Calculations with PBEsol, run in Quantum ESPRESSO, are used to locate the share of Ta replaced by V at which the longitudinal speed of sound of TaB2 (P6/mmm) comes to 7.09 km/s, with a tolerance of 0.20 km/s. Calculations are available at 0, 33.3, 66.7 and 100 % and at no other settings.

We begin at 100 %, where the calculation yields 11.07 km/s. The first run was placed at one end of the range of settings, and its result came out too high. Only settings on one side are left to try, so the search moves to 33.3 %, which gives 7.72 km/s. The last step went in the right direction but not far enough, so the next run goes further, to 0 %. It gives 6.97 km/s. Here the result agrees with the target of 7.09 km/s to within the tolerance, and the search closes after three runs.